**Selecting from point defects in crystals that contain cadmium by defect formation energy**

We search 13 point defects in crystals that contain cadmium for a defect formation energy of 1.583 eV. The tolerance is 0.090 eV. Candidates are calculated one after the other with PET-OMAD-S in UPET.

The maximum shift of a host atom of the candidates, from earlier calculations, is listed below.

| candidate | crystal structure | defect | max. shift of a host atom (Å) |
|---|---|---|---|
| ZnCd3SeS3 | P3m1 | Se-on-S antisite (site 2 of 3), cell of 32 atoms | 0.1 |
| MgZnCdTe3 | P3m1 | Zn-on-Cd antisite, cell of 24 atoms | 0.1 |
| Cd4Se3S | Pm-3m | Se vacancy, cell of 31 atoms | 0.3 |
| In2CdSnO4 | Pmm2 | In-on-Sn antisite, cell of 32 atoms | 0.1 |
| ZnCd3Te4 | P-43m | Cd interstitial, cell of 33 atoms | 0.2 |
| MgCd3S4 | Amm2 | S vacancy (next to 4 Cd), cell of 31 atoms | 0.5 |
| ZnCdHgTe3 | Imm2 | Te interstitial, cell of 31 atoms | 1.5 |
| CdSe | rock salt | Se vacancy, cell of 31 atoms | 0.1 |
| Cd2SeS | P3m1 | S-on-Se antisite, cell of 36 atoms | 0.1 |
| Zn3Cd3Se5S | P3m1 | Se vacancy (site 4 of 5), cell of 35 atoms | 0.8 |
| Zn3CdS4 | P-43m | Cd-on-Zn antisite, cell of 32 atoms | 0.2 |
| Cd4SeS3 | P-43m | S-on-Se antisite, cell of 32 atoms | 0.1 |
| RbCd4As3 | R-3m | Cd vacancy (3-fold site), cell of 31 atoms | 0.3 |

The choice follows a trend from earlier results for point defects in crystals that contain cadmium: where the maximum shift of a host atom is larger, the defect formation energy is mostly higher.

A first calculation, for the S-on-Se antisite in Cd2SeS, gives −0.156 eV. Since this is too low, a crystal with a larger maximum shift of a host atom is taken next: the Se vacancy in Zn3Cd3Se5S, with a maximum shift of a host atom of 0.8 Å, which gives 2.168 eV. A linear estimate from the last two results points to a maximum shift of a host atom near 0.6 Å. The closest remaining candidate is the S vacancy in MgCd3S4 (0.5 Å). Its result is 2.601 eV. The result for the S vacancy in MgCd3S4 moved away from the target, against the rule of thumb. So maximum shift of a host atom is not all that counts. The search goes on. Since the value is too high, we try the Cd interstitial in ZnCd3Te4. Its maximum shift of a host atom of 0.2 Å is smaller. The result is 1.533 eV. The result is close enough to 1.583 eV, so this is the crystal looked for.